The aim was to find which of 9 crystals that contain platinum has a Young's modulus of 231.3 GPa, within 5.0 GPa. Candidates were calculated one after another using MACE-MPA-0 in MACE 0.3.16. Previous calculations give the volume per atom of all candidates. They are summarised in the table that follows.

```
candidate,volume per atom (Å³)
PtSn2 (fluorite),23.52
Mn3Ni8Pt (C2/m),11.94
Co2PtRh (P3m1),13.30
Fe3Co2Pt (P4/mmm),12.54
Nb2Co2NiPtSi4 (C222),13.23
TiZn2Pt (Heusler),14.72
Mn2CoNi12Pt (I4/mmm),11.53
PtRu3Si2Ge2 (Amm2),14.25
Al2NiPt (P2_1),13.64
```

In earlier results for crystals that contain platinum, crystals whose volume per atom is larger mostly have a lower Young's modulus. We rely on this trend when selecting candidates.

For the first candidate, Mn3Ni8Pt, the Young's modulus came out as 260.0 GPa. With the result above the target, we turned to Co2PtRh, whose volume per atom of 13.30 Å³ is larger. It yielded 235.1 GPa. It is therefore the crystal that was looked for. The search required two runs.